## Finding a crystal of the desired minimum direct gap among crystals that contain phosphorus

Among 11 crystals that contain phosphorus, one was sought whose minimum direct gap came to 1.476 eV, to within 0.070 eV. The candidates were calculated one by one with rSCAN, using VASP. Relaxation of the crystal structures had been carried out earlier, with PBE. The values of the mean atomic mass, known in advance for each candidate, are collected below.

| candidate | mean atomic mass (u) |
|---|---|
| GaIn3As2P2 (Cm) | 78.2 |
| GaP (R-3m) | 50.3 |
| AlGa2P2N (Cm) | 40.4 |
| Al5Sb4P (R3m) | 65.3 |
| ScAlP2 (R3m) | 33.5 |
| Y4PClO4 (P2/m) | 48.6 |
| Ga2AsP (R3m) | 61.3 |
| AlIn4AsP4 (Imm2) | 68.5 |
| In2AsP (R3m) | 83.9 |
| Al5As3P2 (R3m) | 42.2 |
| B2PN (R3m) | 16.7 |

In choosing among the candidates, use was made of earlier results for crystals that contain phosphorus: those with a higher mean atomic mass had mostly shown a smaller minimum direct gap. For In2AsP, the first candidate, the minimum direct gap was 0.280 eV. The result fell short of the target, and a candidate with a lower mean atomic mass was chosen, GaP at 50.3 u. This gave 1.487 eV. This result met the target of 1.476 eV within the tolerance, so the crystal sought had been identified after two runs.